Tuning of GaSb (zinc blende) toward a target bulk modulus by means of the share of Sb replaced by As

Runs at different values of the share of Sb replaced by As were performed with MACE-MPA-0 in MACE 0.3.16 in order to bring the bulk modulus of GaSb (zinc blende) to 49.2 GPa, within 0.2 GPa. Only the settings 0, 25, 50, 75 and 100 % could be sampled in the runs.

Starting at 75 %, the calculation yields 53.7 GPa. As the value is too high and one run gives no indication of the direction to take, the calculation is repeated at 25 %, yielding 49.6 GPa. Since the last step was in the right direction but insufficient, the setting is moved on to 0 %, giving 49.1 GPa. This is within the tolerance of the target, 49.2 GPa, and the search was ended after three runs.